Among 14 films that contain indium, which one reaches a surface energy of 0.869 J/m² within 0.040 J/m²? The surface energy is calculated for a single candidate at a time, using PBEsol in VASP. The following table summarises what earlier calculations tell us about the mean nearest-neighbour distance of each candidate.

| candidate | crystal structure | film | mean nearest-neighbour distance (Å) |
|---|---|---|---|
| InNi2Sb(100) | Pmn2_1 | 5.8 Å | 2.53 |
| Al2GaInSb2P2(010) | Cm | 8.3 Å | 2.45 |
| NaInTeSe(100) | C2/m | 4.0 Å | 2.79 |
| Ga2In3As3P2(11-20) | R3m | 6.2 Å | 2.48 |
| Ga2In3As2P3(11-20) | R3m | 6.1 Å | 2.44 |
| GaIn2As2P(010) | Cm | 4.2 Å | 2.42 |
| Al2InP3(100) | Imm2 | 4.0 Å | 2.33 |
| InN(110) | rock salt | 9.8 Å | 2.25 |
| Al3In2AsP4(11-20) | R3m | 4.0 Å | 2.35 |
| AlIn2As3(010) | Imm2 | 18.9 Å | 2.52 |
| AlInCu2O4(11-20) | P-3m1 | 7.7 Å | 1.87 |
| YScInN3(010) | Imm2 | 7.0 Å | 2.27 |
| Ga4InP5(010) | Cm | 7.8 Å | 2.35 |
| In2Te5(100) | I4/m | 12.0 Å | 2.81 |

Earlier results for films that contain indium show that those with a larger mean nearest-neighbour distance mostly have a lower surface energy, and we use this to guide the choice. Our first choice is AlIn2As3(010). Its surface energy is 0.563 J/m². To bring the result up, we choose Al3In2AsP4(11-20), whose mean nearest-neighbour distance is smaller at 2.35 Å. The calculation gives 0.653 J/m². Going by a linear estimate through the last two results, the target lies at a mean nearest-neighbour distance near 1.94 Å. Among the remaining crystals, AlInCu2O4(11-20) is closest with 1.87 Å, and it gives 0.845 J/m². Its value matches the target of 0.869 J/m² within the tolerance, so this is the crystal the search was meant to find.